At what strain along [100] under uniaxial stress does the minimum direct gap of SiGe3O8 (Immm) come to 2.063 eV (within 0.020 eV)? To find out, we ran PBE calculations in FLEUR MaX-R8.1. The available settings are -3.6, -2.4, -1.2 and 0 %, and no others can be run.

Our first run is at 0 %, with a result of 1.920 eV.

With the first run at one end of the range and its value too low, the remaining choices all lie on one side. Running −1.2 % gives 2.056 eV. This falls inside the tolerance, so the search is finished.